Question: at which biaxial strain in the (001) plane does the minimum optical phonon frequency of ThO2 (fluorite) reach 259 cm⁻¹, within 2 cm⁻¹? Calculations with PBEsol in VASP answer it. Settings are limited to -2, -1, 0, +1 and +2 %.

First run at 0 %: 283 cm⁻¹. Too high. One run gives no direction, so the second is at -2 %, giving 304 cm⁻¹. A straight line through the two latest runs hits the target at about +2.3 %. At +2 %, the nearest available setting, the result is 258 cm⁻¹. This meets the target of 259 cm⁻¹ within tolerance, and no further runs are needed.